## Required biaxial strain in the (10-10) plane for a given volume per atom of GaP (wurtzite)

I want to know at what biaxial strain in the (10-10) plane the volume per atom of GaP (wurtzite) comes to 21.37 Å³, within 0.04 Å³, and I determine this from PBE calculations run in VASP 6.6.1. I can run the calculation at -0.8, 0, +0.8 and +1.6 % and at no other setting.

A first calculation at 0 % yields 20.84 Å³. Status: the value is too low. From physics, stretching a crystal usually gives it more volume. I therefore ran +1.6 % next, which returned 21.35 Å³. This is close enough to the target of 21.37 Å³, and the search ends after two runs.